Tuning the lattice parameter c of In5SbP2N2 (R3m) by pressure

This study addressed the pressure required for a lattice parameter c of 49.5533 Å in In5SbP2N2 (R3m), within 0.0200 Å. The lattice parameter c was calculated with SevenNet-l3i5+D3(BJ) using SevenNet. Only the settings 0, 1, 2, 3 and 4 GPa were available for the calculations.

A first calculation was performed at 3 GPa and yielded 49.6001 Å. The value obtained so far was too high. Since pressure usually shortens the lattice parameters, the search moved to 4 GPa, which gave 49.4785 Å. Between 3 GPa and 4 GPa, two adjacent settings, the result crossed the target of 49.5533 Å without either value falling within the tolerance. The nearest result, 49.6001 Å, was obtained with 3 GPa. By linear interpolation, the target corresponded to about 3.4 GPa.